We searched for the biaxial strain in the (0001) plane that brought the band gap of Ga5In3Se6S2 (P3m1) to 0.19 eV, within 0.03 eV, using LDA calculations in CP2K 2026.2. The geometries came from an earlier relaxation with r2SCAN+D3(BJ). Runs were limited to -1, 0, +1 and +2 %, and the answer was sought among these settings only.

At +1 %, the first calculation gave 0.37 eV. This came out too high, but one run alone did not show the direction, so a second run followed at +2 %, giving 0.19 eV. This met the requirement, and no further runs were made.